Among 15 crystals that contain barium, a crystal is sought whose mean nearest-neighbour distance lies within 0.02 Å of 2.05 Å. The mean nearest-neighbour distance is obtained candidate by candidate from SevenNet-l3i5 calculations in SevenNet 0.13.0.

The search can draw on the mean atomic mass, which is known for each candidate and listed below.

| candidate | structure | mean atomic mass (u) |
|---|---|---|
| BaSrHfPbO6 | F-43m | 70.7 |
| BaAl2SnO6 | I-42m | 40.6 |
| BaPtSi3 | I4mm | 83.3 |
| Ba2VAsN4 | P4mm | 57.1 |
| BaSrHfSnO6 | I-4 | 61.8 |
| BaHfAl2O6 | I-42m | 46.6 |
| Ba3Zr2HfO9 | Cmmm | 61.1 |
| Ba2TaBiO6 | C2/m | 76.1 |
| BaRu2PbO6 | P4/nbm | 64.3 |
| Ba2SO | P-3m1 | 80.7 |
| Ba2RuPbO6 | P4/mmm | 67.9 |
| BaSnO3 | R-3c | 60.8 |
| BaAgF3 | cubic perovskite | 60.4 |
| BaSrTi2O6 | P4/mmm | 41.7 |
| Ba3Ti2SnO9 | Amm2 | 51.4 |

Within crystals that contain barium, earlier results suggest that the mean nearest-neighbour distance is mostly larger where the mean atomic mass is higher. The candidates are chosen with this in mind.

The first candidate is BaPtSi3, whose mean nearest-neighbour distance comes out as 2.66 Å. Because the result is too high, a candidate with a lower mean atomic mass followed, namely Ba3Ti2SnO9 with 51.4 u. The calculated value is 2.16 Å. From a linear estimate through the last two points, a mean atomic mass of about 44.4 u is expected to meet the target. BaHfAl2O6, with 46.6 u, lies closest, and it gave 2.03 Å. As this agrees with the target of 2.05 Å, the crystal in question is the one sought, found after three runs.